The aim is the biaxial strain in the (001) plane at which ZrNiSn (half-Heusler) has a mean nearest-neighbour distance of 2.654 Å, to within 0.002 Å. Calculations use PBEsol in VASP. Runs are restricted to -2, -1, 0, +1 and +2 %, and the search is confined to these settings.

The search begins at 0 %, with a result of 2.628 Å.

It is known that stretching a crystal usually moves its atoms apart. Because the current value is too low, the next run used +2 % and obtained 2.654 Å. Since the result is within the tolerance, the search ends.